**Adjusting the biaxial strain in the (0001) plane to obtain a target maximum atomic spin moment for V2WMoS8 (P-6m2)**

We searched for the biaxial strain in the (0001) plane that brought the maximum atomic spin moment of V2WMoS8 (P-6m2) to 0.485 μB, within 0.010 μB, using PBE+D3(BJ) calculations performed with VASP. The grid of settings comprised -3, -2, -1 and 0 % only.

The search began at 0 %, where the value was 0.699 μB. A value that was too high came from the first run, which used an extreme setting. The remaining settings all lay on one side, so −2 % was taken next, with a result of 0.566 μB. A linear estimate from the last two runs placed the target near −3.2 %, so the next run was made at −3 %, the closest available setting. It gave 0.479 μB. This was within the tolerance, and the search ended.